### Setting the in-plane stress of P2Se5 (Fdd2) by biaxial strain in the (100) plane

The task is to determine the biaxial strain in the (100) plane that brings the in-plane stress of P2Se5 (Fdd2) to 0.212 GPa within 0.070 GPa. All runs use PET-OMAD-S in UPET. The accessible settings are limited to -2.4, -1.2, +1.2 and +2.4 %.

A first calculation at +2.4 % returns 0.520 GPa. More stretching needs more tensile stress. With the value too high, this points to -1.2 % as the next setting. Result: -0.386 GPa. From a straight line through the two latest results, the target falls at roughly +1.2 %. The closest available setting is +1.2 %. It yields 0.260 GPa. This is within tolerance of the target, and the search ends.

The table below lists every run described above, in order of execution.

| strain (%) | in-plane stress (GPa) |
|---|---|
| 2.4 | 0.520 |
| -1.2 | -0.386 |
| 1.2 | 0.260 |